## The biaxial strain in the (001) plane at which Al3InP4 (P-43m) reaches a target volume per atom

This section looks at the volume per atom of Al3InP4 (P-43m). We look for the biaxial strain in the (001) plane where it equals 22.345 Å³, within 0.020 Å³. All runs use SevenNet-l3i5 in SevenNet 0.13.0. The runs are limited to -0.5, 0, +0.5 and +1 %.

At 0 %, the first run gives 22.149 Å³. It is known that stretching a crystal usually gives it more volume. The current value is too low, so the next setting was +0.5 %. This run gave 22.253 Å³. A linear estimate from the last two runs gives about +0.94 %. The closest setting we have is +1 %. The run there gives 22.355 Å³. This is within the tolerance, and the search is finished.